**The share of Ga replaced by Al needed for a chosen volume per atom in Ga2TeS2 (I4_1md)**

Target: a volume per atom of 25.436 Å³ for Ga2TeS2 (I4_1md), with a tolerance of 0.030 Å³. We vary the share of Ga replaced by Al and calculate each case with WC in GPAW. Only 0, 25, 50, 75 and 100 % are possible settings for a run here.

At 25 % the result is 25.283 Å³. This is below the target, and one run is not enough to know which way to move. At 50 % the result is 25.145 Å³. The last step moved away from the target. At 0 %, on the opposite side, we get 25.431 Å³. That is inside the tolerance. No further runs are needed.

All the runs so far appear below, from first to last.

```
share replaced (%),volume per atom (Å³)
25,25.283
50,25.145
0,25.431
```